### Notes on pressure and the target density of V2Sb2P3Cl3 (Pmm2)

Target: a density of 4.31 g/cm³ for V2Sb2P3Cl3 (Pmm2), within 0.01 g/cm³. To get there, the pressure is changed and each run is calculated in VASP 6.6.1 with PBEsol. Calculations are limited to 0, 0.5, 1, 1.5 and 2 GPa.

Run 1, at 1.5 GPa, yields 4.36 g/cm³.

Current value too high. As pressure raises the density, 1 GPa is the setting to try now. It gives 4.31 g/cm³.

Close enough to 4.31 g/cm³. Stopped after two runs.